# The biaxial strain in the (001) plane needed for a target in-plane stress in AlGa5As6 (C222)

For AlGa5As6 (C222) we search for the biaxial strain in the (001) plane that gives an in-plane stress of 0.776 GPa within 0.200 GPa. Each run is a MACE-MPA-0 calculation in MACE. Calculations can be done at -2, -1, +1 and +2 %, and at no other setting.

At +2 % the result is 1.605 GPa.
Our last value was too high, and since more stretching needs more tensile stress, we know where to look next. The run at +1 % gives 0.843 GPa.
This is close enough to the target of 0.776 GPa, and the search stops after two runs.